At what strain along [11-20] under uniaxial stress does the minimum direct gap of Al2InN3 (P3m1) reach 1.23 eV, to within 0.01 eV? We answer this with calculations using LDA in SIESTA. The geometries come from an earlier relaxation with PBE. The runs are restricted to 0, +1, +2 and +3 %, and no other settings can be used.

We start at 0 %, which gives 1.28 eV. At the extreme setting the value is too high. With no setting further out to try, the search has to continue on the opposite side, and +2 % is the next candidate. Its result is 1.22 eV. As this falls within the tolerance, we stop the search, having made two runs in total. For exactly 1.23 eV, interpolation between the runs gives about +1.67 %.